Searching crystals of space group C2 for a given formation energy

This part of the data set asks which of 10 crystals of space group C2 has a formation energy of −2.63 eV/atom, within 0.09 eV/atom. The formation energy is calculated for one candidate at a time with MACE-MPA-0 in MACE 0.3.16.

Earlier calculations give the mean nearest-neighbour distance for every candidate, as shown in the following table.

\begin{tabular}{lr}
\hline
candidate & mean nearest-neighbour distance (Å) \\
\hline
Ti5NbC2N2 & 2.0985 \\
ZrHfTi2Cr2N6 & 2.0905 \\
Au2SbAsO8 & 1.8623 \\
KLiTaNbO6 & 2.0562 \\
ZnCu2GeSe2S2 & 2.3379 \\
Si4Ge3CO16 & 1.5992 \\
Si2GeO6 & 1.6449 \\
Ba3CaPd2O6 & 2.2308 \\
AlGa3InAs5 & 2.5090 \\
TaNb3Sb4 & 2.8061 \\
\hline
\end{tabular}

Within crystals of space group C2, previous results show a link between the two properties: a larger mean nearest-neighbour distance mostly means a higher formation energy. The next candidate is chosen with this in mind.

1. The first candidate is Ba3CaPd2O6, and its formation energy comes out as −2.07 eV/atom.
2. The last result is too high, so a crystal with a smaller mean nearest-neighbour distance is next: KLiTaNbO6, whose mean nearest-neighbour distance is 2.0562 Å. It gives −2.67 eV/atom.

This is the crystal that was looked for, found after two runs.